Which of these 16 crystals of space group I-42m has a maximum zone-centre phonon frequency without LO shift of 232.5 cm⁻¹, within 20.0 cm⁻¹? To find out, I calculate the maximum zone-centre phonon frequency without LO shift for one candidate at a time with PET-OMat-S in UPET 0.3.1.

From earlier calculations, the bulk modulus of each candidate is already known. Here they are:

\begin{tabular}{lr}
\hline
candidate & bulk modulus (GPa) \\
\hline
B4AsP3 & 142.5 \\
BeCd3O4 & 113.0 \\
Mg2AlCuTe4 & 40.5 \\
CoCu2SiTe4 & 49.2 \\
Nb3P & 191.4 \\
TiCdCu2Te4 & 47.2 \\
Co4PtRuSi6 & 179.4 \\
BeAl2SiAs4 & 70.2 \\
In4As3P & 50.3 \\
BeAl2SiN4 & 203.7 \\
CoCu2GeTe4 & 37.2 \\
AlFe6PN2 & 162.5 \\
Mg2AlCuSe4 & 53.8 \\
NaAlHg2S4 & 44.8 \\
Li2Cu2SnS4 & 44.2 \\
Ag3AsSe4 & 44.5 \\
\hline
\end{tabular}

Earlier results for crystals of space group I-42m show that those with a higher bulk modulus mostly have a higher maximum zone-centre phonon frequency without LO shift, so I used that to guide the choice.

First came B4AsP3. Its maximum zone-centre phonon frequency without LO shift came out at 782.8 cm⁻¹. Since the result is above the target, I moved to a lower bulk modulus and took CoCu2GeTe4 (37.2 GPa), which gave 215.8 cm⁻¹. That matches the target of 232.5 cm⁻¹ within the tolerance, so this is the crystal I was looking for. It took two runs to find it.